The mean nearest-neighbour distance of GaInAsP (P3m1) depends on the share of Ga replaced by Al, and PBE runs in VASP 6.6.1 are used to find where it reaches 2.5036 Å, within 0.0005 Å. Only the settings 0, 33.3, 66.7 and 100 % are supported for runs.

The search starts at 66.7 %, where the result is 2.5016 Å.

Too low, but a single run cannot show which way to move. The second run, at 33.3 %, yields 2.5034 Å. This is within the tolerance of the target, and the search ends after two runs.